**Searching crystals of space group P-6m2 for a wanted density of states at the Fermi level**

Using PBE in CP2K, the density of states at the Fermi level was calculated for one candidate at a time, to find which of 8 crystals of space group P-6m2 reaches 0.379 states/eV per atom, within 0.010 states/eV per atom. The geometries used here come from an earlier relaxation with rVV10, not with the method that produced the tabulated values. The table below gives the mean atomic mass of each candidate, which is known beforehand.

```
candidate  mean atomic mass (u)
RuBN2                        35
FeBN2                        24
ReMoS4                       68
NiBN2                        24
TaMoTe4                     131
MnBN2                        23
VBN2                         22
NbMoTe4                     117
```

Earlier results for crystals of space group P-6m2 show that those with a higher mean atomic mass mostly have a higher density of states at the Fermi level. This guides the choice of the next candidate.

Starting with FeBN2, the calculated density of states at the Fermi level is 0.432 states/eV per atom. The result lies above the target. We therefore moved to a lower mean atomic mass and tried VBN2 (22 u), which gives 0.372 states/eV per atom. This crystal meets the target of 0.379 states/eV per atom and is the one we wanted. The search took two runs.